A crystal with a basal-plane Drude plasma energy of 7.8 eV (tolerance 0.2 eV) is sought among 10 crystals of two elements. Each candidate is calculated in turn, using PBEsol in GPAW 26.7.0. The table below lists the Fermi velocity for each candidate, as obtained in earlier calculations.

| candidate | mean Fermi velocity (×10⁵ m/s) |
|---|---|
| NbIr (P4/mmm) | 6.22 |
| AgPd (R-3m) | 6.61 |
| FePt (P4/mmm) | 5.12 |
| Hf2Au (I4/mmm) | 4.93 |
| PtRh (P-3m1) | 3.25 |
| NbW2 (P-3m1) | 8.03 |
| Y2C (R-3m) | 2.27 |
| Sc2C (P-3m1) | 2.16 |
| AgRh3 (P4/mmm) | 3.95 |
| ScC2 (P6/mmm) | 6.55 |

For crystals of two elements, a higher Fermi velocity has mostly been found together with a higher basal-plane Drude plasma energy in earlier results. The next candidate was selected on this basis. ScC2 is calculated first: 7.0 eV. Since the result is too low, NbW2 follows, its Fermi velocity being higher at 8.03 ×10⁵ m/s. It gives 7.8 eV. This crystal is the one sought, and the search ends here.